This entry tracks the search for the biaxial strain in the (001) plane that brings the strain normal to the plane of TiAl2 (Pmmn) to 0.46 %, within 0.08 %, using r2SCAN calculations in VASP 6.6.1. Runs exist for -1.5, -0.75, +0.75 and +1.5 % and for no other settings.

The search begins at −1.5 %, with a result of 0.90 %. So far the result is too high. We know that a crystal that is stretched in a plane usually gets thinner across it, so the search moves to +0.75 %. That run gives −0.40 %.

Drawing a straight line through the last two results puts the target near −0.74 %. The nearest setting we can use is −0.75 %, with a result of 0.44 %. This is close enough to the target of 0.46 %, and the search ends after three runs.